# A search among crystals that contain zinc for a target mean nearest-neighbour distance

The aim is to identify which of 9 crystals that contain zinc has a mean nearest-neighbour distance of 2.4820 Å, to within 0.0300 Å. The mean nearest-neighbour distance is calculated with PET-OMat-S in UPET 0.3.1, one candidate at a time. Values of the mean atomic mass, available beforehand for every candidate, are collected in the table below.

| candidate | structure | mean atomic mass (u) |
|---|---|---|
| VZn2Au | P4/mmm | 94.7 |
| MgZn3O4 | Pc | 35.6 |
| TaNbZnO6 | P4_2nm | 48.4 |
| ZnCdSb4 | F222 | 110.8 |
| Zn2Hg4Te3Se3 | Pm | 129.4 |
| Zn6PbS7 | R3m | 58.9 |
| Zn4SeS3 | P3m1 | 54.6 |
| Zn2CdHg2Te5 | Imm2 | 128.2 |
| HgZnTe2 | R3m | 130.3 |

Earlier results for crystals that contain zinc show that those with a higher mean atomic mass mostly also have a larger mean nearest-neighbour distance. This tendency guides the choice of candidates here.

The search begins with ZnCdSb4, for which the calculation gives 2.8020 Å.

To lower the result, a candidate with a lower mean atomic mass is selected, namely Zn6PbS7 (58.9 u). It yields 2.3903 Å.

The result is below the target, which points to a crystal with a higher mean atomic mass. For VZn2Au, with a mean atomic mass of 94.7 u, the value obtained is 2.7270 Å.

After three runs, the search ends without a match. The results so far, read together with the rule that guided the search, place the wanted crystal at a mean atomic mass between 58.9 u and 94.7 u. However, none of the remaining candidates falls within this interval. The closest result was that of Zn6PbS7, at 2.3903 Å, against a target of 2.4820 Å.